## Finding the thickness of a film with (110) faces at which YAlSi (Cmcm) has a desired mean nearest-neighbour distance

Using UPET 0.3.1 with PET-MAD-S 1.6, we searched for the thickness of a film with (110) faces that brought the mean nearest-neighbour distance of YAlSi (Cmcm) to 2.637 Å, within a tolerance of 0.004 Å. Only the settings 3.7, 7.4, 11.1 and 14.8 Å were available for the calculations.

The search began at 7.4 Å, which gave 2.691 Å. The value so far was too high, so a second calculation was performed at 14.8 Å to determine the direction. This gave 2.710 Å. The result moved further from the target, and the search turned to the other side, at 3.7 Å, which gave 2.639 Å. This value fell within the tolerance, so the search was concluded after three runs.